## Searching among crystals of three elements for a given minimum direct gap

The question is which of 11 crystals of three elements has a minimum direct gap of 4.3 eV to within 0.2 eV. The minimum direct gap is obtained candidate by candidate from PBEsol+D3 calculations in SIESTA. All structures had been relaxed with PBE before the properties were calculated with a different method. The mean atomic mass is already known for every candidate and is listed below:

```
candidate  structure  mean atomic mass (u)
LaAlO3          R-3c                    43
BaCO3           Pnma                    39
MgGa2O4       spinel                    33
Si3Ge3N8          R3                    30
InAlN2           R3m                    42
Ba6GaN5     P6_3/mcm                    80
Zn5CdS6         P3m1                    53
MgCO3           Pnma                    17
MgZnO2          P3m1                    30
InCuO2      P6_3/mmc                    53
Sr6GaN5     P6_3/mcm                    55
```

To decide which candidate to try, we rely on earlier results for crystals of three elements, in which those with a higher mean atomic mass mostly have a smaller minimum direct gap.

The search starts with Zn5CdS6, for which the result is 1.6 eV.

The value is too low. A lower mean atomic mass should help, so we take Si3Ge3N8, whose mean atomic mass is 30 u, and obtain 2.9 eV.

Since the result is below the target, we turn to a crystal with a lower mean atomic mass, namely MgCO3 (17 u). It gives 4.4 eV.

This crystal satisfies the target of 4.3 eV, which ends the search.